For Sc2GeTe3Se (Imm2), the pressure is to be found at which the density equals 5.42 g/cm³ within 0.01 g/cm³. To this end, a series of calculations is performed in the unnamed code with r2SCAN. Runs were possible at 0, 0.5, 1 and 1.5 GPa only, and the discussion below is confined to these settings.

The search begins at 0.5 GPa, where the result is 5.35 g/cm³. At 1 GPa, the calculation gives 5.40 g/cm³. This setting was selected because the preceding value was too low and because pressure raises the density. The last step moved the value in the right direction but not far enough. The next calculation is therefore made further on, at 1.5 GPa, and gives 5.45 g/cm³. No available setting reproduces the target of 5.42 g/cm³ within the tolerance. The target lies between the results for the neighbouring settings 1 GPa and 1.5 GPa, yet neither is sufficiently close. The nearer of the two is 1 GPa, with 5.40 g/cm³, and a linear interpolation between the two results reaches the target at approximately 1.20 GPa.